# Tuning the mean nearest-neighbour distance of WMoO6 (Fm-3m) by biaxial strain in the (001) plane

Using UPET with PET-OMat-S, we searched for the biaxial strain in the (001) plane that brought the mean nearest-neighbour distance of WMoO6 (Fm-3m) to 1.920 Å, within a tolerance of 0.001 Å. Only the settings 0, +1, +2 and +3 % were available for the calculations.

At 0 %, the initial run resulted in 1.911 Å. It is known that stretching a crystal usually moves its atoms apart. As the current value was too low, +2 % was tried next and yielded 1.929 Å. A linear estimate based on the last two runs gave about +1.0 %, and the next calculation was made at the nearest setting, +1 %. It gave 1.920 Å. This met the target of 1.920 Å within the tolerance, completing the search after three runs.